We search for the biaxial strain in the (001) plane at which the volume per atom of Ga2AsP (P-4m2) reaches 22.04 Å³ within 0.04 Å³, using PBE+D3 calculations in CP2K. The available settings are limited to -1.6, -0.8, 0, +0.8 and +1.6 %.

The first run, at 0 %, gives 21.97 Å³.

So far the result is too low. From physics, stretching a crystal usually gives it more volume. This points to +0.8 %, and the run gives 22.17 Å³.

None of the available settings gives a result within the tolerance. The results for the neighbours 0 % and +0.8 % enclose the target of 22.04 Å³, and 0 % lies nearest with 21.97 Å³. Interpolating linearly between them gives roughly +0.28 % for the target.